Here we have 12 crystals of space group R3m. We want one whose density is 6.3 g/cm³, give or take 0.2 g/cm³. The runs use PBEsol in Quantum ESPRESSO, one candidate at a time. For each candidate we already know the mean atomic mass:

```
candidate   mean atomic mass (u)
Sc2O3                       27.6
Si9Sn                       37.1
Zr2HfNbN4                   63.7
In8SbAs2P5                  84.1
SrTiO3                      36.7
MgZnTe2                     86.2
In5Sb3N2                    96.7
In2Au2C3                    94.2
Zn3Cd2TeS4                  67.7
YAsO3                       42.4
CsS3I                       71.2
In5As2P3                    81.7
```

For crystals of space group R3m, earlier results link mean atomic mass and density. Where the mean atomic mass is higher, the density is mostly higher too. This helps us pick candidates. Our first choice is SrTiO3. The calculated density is 5.2 g/cm³. This is too low. So we pick a crystal with a higher mean atomic mass: YAsO3, with 42.4 u. It gives 4.1 g/cm³. Against the rule of thumb, YAsO3 takes us away from the target. The mean atomic mass is not the only factor. The search continues. To bring the value up, I chose Zn3Cd2TeS4, whose mean atomic mass is higher at 67.7 u. Its result was 4.9 g/cm³. The value is below the target. Next comes In8SbAs2P5, whose mean atomic mass is higher at 84.1 u. The result is 5.2 g/cm³. This lies below the target. So we move to a higher mean atomic mass. In5Sb3N2 has 96.7 u and gives 6.2 g/cm³. We have found a match. In5Sb3N2 gives 6.2 g/cm³.